We search 8 crystals of space group P3m1 that contain sulfur for a formation energy of -1.0544 eV/atom, within 0.0300 eV/atom. The calculations use PBEsol in VASP 6.6.1. One candidate is done at a time. The mean atomic mass is known for all of them. It is listed below.

```
candidate   mean atomic mass (u)
Mg3Cd5SeS7                    59
HgPb2S3                      119
Mg6TeSe3S2                    48
MgCdSeS                       62
Sr3GeS                        74
ZnSnSeS                       74
CrCdTeS                       81
ZrHfVS6                       57
```

In crystals of space group P3m1 that contain sulfur, the formation energy is mostly higher where the mean atomic mass is higher. Earlier results show this, and we use it to choose.

Mg3Cd5SeS7 is calculated first. It gives -0.9043 eV/atom.

Since the result is too high, the next candidate has a lower mean atomic mass. This is Mg6TeSe3S2, with 48 u. Its result: -1.1914 eV/atom.

Linear estimate from the last two results: a mean atomic mass of about 53 u. The nearest remaining candidate is ZrHfVS6 (57 u). Result: -1.0654 eV/atom.

This is the crystal that was sought.